# Search over thickness of a film with (100) faces for a specified band gap of GaAlAs2 (P-4m2)

Target for this series: a band gap of 1.41 eV for GaAlAs2 (P-4m2), within 0.03 eV, by adjusting the thickness of a film with (100) faces. Calculations are done with HSE06@PBE in GPAW. All calculations start from geometries relaxed with PBE. The accessible settings are limited to 6.1, 10.2, 14.3 and 18.3 Å, and the answer is therefore confined to these values.

A first calculation was made at 6.1 Å. It gave 0.92 eV.

Since the first run already sat at the end of the range and fell short of the target, the only settings left to test are on the opposite side. Setting 14.3 Å was taken next and gave 1.51 eV.

The target is enclosed by the runs at 6.1 Å and 14.3 Å. A run at 10.2 Å, which lies between them, gave 1.42 eV.

The run at 10.2 Å gives 1.42 eV, which satisfies the target. This concludes the search, which required three runs.

The table below records each of these runs in the sequence in which it was performed.

| thickness (Å) | band gap (eV) |
|---|---|
| 6.1 | 0.92 |
| 14.3 | 1.51 |
| 10.2 | 1.42 |